Worked example: searching crystals with the half-Heusler structure for a given lattice parameter a

Suppose a lattice parameter a of 6.48 Å is required, within 0.05 Å. Which of 16 crystals with the half-Heusler structure provides it? We calculate candidates one at a time, using UPET 0.3.1 with PET-OMAD-S.

Already available for each candidate is its mean atomic mass, as listed here.

```
candidate	mean atomic mass (u)
InAuPd	139
LiInGe	65
GaAgC	63
MgNiSb	68
HfPtGe	149
InCdGe	100
YPtBi	164
GaCuC	48
KNaO	26
MgZnSn	69
ZrPtSi	105
NbRhGe	89
LuPdSb	134
LuPtSb	164
NbRuSi	74
LiHgP	80
```

Since earlier results for crystals with the half-Heusler structure show that a higher mean atomic mass mostly comes with a larger lattice parameter a, the mean atomic mass serves as a guide.

The first candidate is GaAgC, whose lattice parameter a comes out as 5.46 Å. As the value falls short of the target, the next candidate should have a higher mean atomic mass. This is LuPtSb, at 164 u, which gives 6.46 Å. Since this crystal meets the target, the search is complete after two runs.